The aim was to identify which of 11 crystals that contain gallium had a minimum direct gap of 6.18 eV within 0.20 eV. Candidates were calculated one after the other with HSE06 in VASP. Structural relaxation had been performed beforehand with PBE.

The mean atomic mass, already known for every candidate, is listed in the following table.

```
candidate     structure  mean atomic mass (u)
Ga2InAs3          I-4m2                    80
Ga8As7P              Pm                    70
LaGaIn2O6            R3                    53
MgAlGaO4            R3m                    26
YGa3B4O12           R32                    27
LaSc2GaO6            R3                    39
GaAlP2            P-4m2                    40
LaYGa2O6         P4/mmm                    46
Al2Ga3Sb2As3        R3m                    73
Al2GaAs3           P3m1                    58
Ga4As3P            P3m1                    67
```

Earlier results for crystals that contain gallium showed that those with a higher mean atomic mass mostly had a smaller minimum direct gap. This trend guided the choice of candidates.

We began with LaGaIn2O6, which gave 3.51 eV. The value lay below the target, and the search moved to a lower mean atomic mass. The candidate YGa3B4O12, with a mean atomic mass of 27 u, gave 6.61 eV. The value lay above the target, and the search moved to a higher mean atomic mass. The candidate GaAlP2, with a mean atomic mass of 40 u, gave 2.39 eV. The result fell short of the target, so a candidate with a lower mean atomic mass was calculated next. For LaSc2GaO6, with 39 u, the result was 6.21 eV. This value fell within the tolerance, so the crystal was accepted and the search was concluded.